Dependence of the Poisson's ratio of MgB2 (P6/mmm) on share of Mg replaced by Ti

For MgB2 (P6/mmm), the share of Mg replaced by Ti is sought at which the Poisson's ratio equals 0.1780 within 0.0030. All runs use PBEsol in Quantum ESPRESSO. Of all possible settings, only 0, 25, 50, 75 and 100 % are covered by calculations.

The search begins at 100 %, with a result of 0.1185. Too low a value at the very first setting, which lies at one end of the range, leaves settings on one side only. Of these, 75 % is tried next and gives 0.1231. The last step went the right way but not far enough, so the next run goes further, to 50 %. It gives 0.1412.

Moving further in the same direction, to 25 %, gives 0.1671. The direction was right but the step too small. At 0 %, further on, the result is 0.1783. The search is complete after five runs, since the result lies within the tolerance. For exactly 0.1780, interpolating between runs gives a setting of about 0.7 %.